Among 13 crystals that contain nitrogen, we search for a density of 9.232 g/cm³, with a tolerance of 0.400 g/cm³. The density is calculated for one candidate after another, with MS2 in VASP.

The following table lists the mean atomic mass of the candidates, which is already known.

| candidate | mean atomic mass (u) |
|---|---|
| HfTi5N6 (P2/m) | 42 |
| HfN (WC type) | 96 |
| Hf2CN (P4/mmm) | 96 |
| ScAl2N3 (P3m1) | 23 |
| YSc3AlN5 (Cm) | 32 |
| Sc3InN4 (Pm-3m) | 38 |
| Ta2Nb3N5 (R-3m) | 71 |
| Ti3VW2N6 (Amm2) | 54 |
| Al2In2PN3 (Pmm2) | 45 |
| ZrN (NiAs type) | 53 |
| ZrMoN2 (P4/mmm) | 54 |
| GaBSbN (Pmn2_1) | 54 |
| Y2GaInN4 (I-4m2) | 52 |

I used a trend from earlier results for crystals that contain nitrogen. In these, a higher mean atomic mass mostly comes with a higher density.

1. Our first candidate is Hf2CN, with a calculated density of 13.466 g/cm³.
2. The value is too high, so the next crystal needs a lower mean atomic mass. We try Ti3VW2N6 (54 u) and get 9.402 g/cm³.

Ti3VW2N6 meets the target of 9.232 g/cm³ with 9.402 g/cm³. This took two runs.